Question: at what biaxial strain in the (0001) plane is the mean nearest-neighbour distance of Pd3Pt3Si2Ge (P-62m) equal to 2.498 Å, within 0.002 Å? Method: PET-OMat-S calculations with UPET 0.3.1. Only the settings 0, +1.2, +2.4 and +3.6 % are available for runs.

A first run at 0 % gives 2.463 Å.

So far the result is too low. We know that stretching a crystal usually moves its atoms apart, so we move to +1.2 % and get 2.478 Å.

Draw a straight line through the last two results: it hits the target near +2.8 %. The nearest setting we can use is +2.4 %, and it gives 2.490 Å.

A straight line through the last two runs reaches the target at about +3.2 %. The nearest available setting is +3.6 %, which gives 2.497 Å.

This meets the target within the tolerance, and the search ends.